**Identification among crystals of 5 elements of a crystal with a given band gap**

From a set of 11 crystals of 5 elements, a crystal with a band gap of 1.69 eV (tolerance 0.20 eV) is sought. The calculations are carried out with HSE06 in VASP, for one candidate at a time. The calculations start from structures that had already been relaxed at the PBE level.

The mean atomic mass of each candidate is already known and is listed below.

| candidate | mean atomic mass (u) |
|---|---|
| Ge6Sn3Te3Se4S2 (Cm) | 86.37 |
| BaSrHfTiO6 (Pmmm) | 54.73 |
| AlGaIn2Sb2As2 (Pm) | 89.96 |
| Cs2KScV2O8 (P3m1) | 41.41 |
| Al3Ga2SbAs2P2 (Cm) | 55.39 |
| HfSiGeSnO8 (Pmmm) | 43.83 |
| MgZn2Cd3Se2S4 (P3m1) | 64.87 |
| CsRbScInF6 (F-43m) | 49.21 |
| Li4AlGa2InO8 (C2) | 27.31 |
| YAlGa3In3N8 (Pm) | 48.85 |
| MgCdHg2Te3S (Pmm2) | 119.09 |

In earlier results for crystals of 5 elements, those with a higher mean atomic mass have, for the most part, a smaller band gap. The selection of candidates takes this into account.

For the first candidate, CsRbScInF6, the calculation yields 5.03 eV. That is too high, so the next candidate has a higher mean atomic mass: AlGaIn2Sb2As2, at 89.96 u. It gives 0.45 eV. Linear estimation from the two latest results points to a mean atomic mass near 78.93 u. The remaining candidate closest to this is Ge6Sn3Te3Se4S2 (86.37 u), for which the result is 0.69 eV. With the value too low, Al3Ga2SbAs2P2 is chosen next for its lower mean atomic mass of 55.39 u. The calculation returns 1.63 eV. The result is within the tolerance, and the search ends with this crystal.